The volume per atom of CdZnS2 (Ima2) depends on the biaxial strain in the (100) plane. Runs with PET-OMat-S+D3(BJ) in UPET 0.3.1 are used to find where it comes to 21.3 Å³, within 0.1 Å³. Runs can only be done at -4.5, -3, -1.5 and 0 %. Nothing in between is available.

Starting at 0 %, the calculation returns 22.2 Å³. We know that stretching a crystal usually gives it more volume. With the value so far too high, the next setting to try is -3 %. It gives 21.5 Å³. A straight line through the two latest runs crosses the target at about -3.9 %. The run at -4.5 %, nearest to this, gives 21.2 Å³. This lies within the tolerance, and the search ends.

The following table summarizes every run so far, in chronological order.

| strain (%) | volume per atom (Å³) |
|---|---|
| 0 | 22.2 |
| -3 | 21.5 |
| -4.5 | 21.2 |